The search covers 15 crystals that contain sulfur. For each candidate, MACE 0.3.16 calculates the maximum zone-centre phonon frequency without LO shift with MACE-MPA-0. The target is 465.4 cm⁻¹, with a tolerance of 10.0 cm⁻¹. Earlier calculations provide the starting data. The table lists the mean nearest-neighbour distance for each candidate.

```
candidate,structure,mean nearest-neighbour distance (Å)
CaPdSO,Pmmm,2.33
Zr2HfVS8,P-4m2,2.55
WSnS4,I-4,2.30
MgPbS2,R-3m,2.75
InAuS2,C2/m,2.63
Cd4Te2SeS,Pm,2.68
Zn3Cd3Te5S,Pmmm,2.86
MgPbSeS,P3m1,2.61
LiInS2,R-3m,2.66
Cd2SeSO8,Amm2,1.70
In8Te3SO8,P4/mmm,2.41
ZnCuTeS,R3m,2.37
Sn5SeS4,Immm,2.93
Sc2AlGaS5O,Cm,2.26
Zn4CdS5,I-4m2,2.38
```

Earlier results for crystals that contain sulfur show that those with a larger mean nearest-neighbour distance mostly have a lower maximum zone-centre phonon frequency without LO shift. This guides the choice of candidates.

The search begins with ZnCuTeS, which gives a maximum zone-centre phonon frequency without LO shift of 266.4 cm⁻¹. The value falls short of the target. A crystal with a smaller mean nearest-neighbour distance is chosen next: Sc2AlGaS5O, at 2.26 Å. It gives 531.8 cm⁻¹. A linear estimate from the last two results points to a mean nearest-neighbour distance of about 2.29 Å. The closest remaining candidate is WSnS4, with 2.30 Å. Its result is 443.7 cm⁻¹. The interval for the wanted mean nearest-neighbour distance is now bounded by 2.26 Å and 2.30 Å. This interval follows from the results so far and the search rule. No untried candidate lies inside it, so the search ends here. In total, three runs were made. The nearest value came from WSnS4, at 443.7 cm⁻¹.